## Finding a crystal with a given work function among films that contain tantalum

Here is our question. Which of 11 films that contain tantalum has a work function of 4.87 eV, within 0.05 eV? We calculate the work function for one candidate at a time, using PBEsol in the unnamed plane-wave code. Here is a table of the mean nearest-neighbour distance for all candidates. The values come from earlier calculations.

| candidate | crystal structure | film | mean nearest-neighbour distance (Å) |
|---|---|---|---|
| Ta2Ni3(100) | P4/nmm | 4.7 Å | 2.49 |
| Ti10Ta5Bi3P2(110) | – | 12 Å, P at the surface | 2.74 |
| Ta8Au(110) | I4/mmm | 13.6 Å | 2.80 |
| Ta2AlC(11-20) | P6_3/mmc | 7.7 Å | 2.28 |
| Ta2RuW(110) | P4/mmm | 11.2 Å | 2.67 |
| ZrTa2C3(100) | P2_1/m | 5.5 Å | 2.10 |
| Mg2TaPt3(101) | P4/mmm | 11.1 Å | 2.69 |
| HfTa4C5(100) | C2/m | 4.6 Å | 2.04 |
| TaW(010) | P2/m | 15.9 Å | 2.72 |
| Hf2Ta3C5(010) | Immm | 9.0 Å | 2.17 |
| HfTaNbC3(11-20) | P3m1 | 6.4 Å | 2.11 |

The mean nearest-neighbour distance is a good guide here. For films that contain tantalum, earlier results show that a larger mean nearest-neighbour distance mostly means a larger work function. We choose candidates with this in mind.

Our first choice is Ta2RuW(110). For it we obtain 4.75 eV. The value lies below the target. The next candidate should have a larger mean nearest-neighbour distance. Ti10Ta5Bi3P2(110) has 2.74 Å, and it gives 4.08 eV. This step did not help. The result for Ti10Ta5Bi3P2(110) went the wrong way. The mean nearest-neighbour distance is only a rough guide. So we keep searching. Since the result is below the target, we pick Ta8Au(110), with a larger mean nearest-neighbour distance of 2.80 Å. Result: 4.88 eV. Here we have found the crystal we were looking for. No more candidates need checking.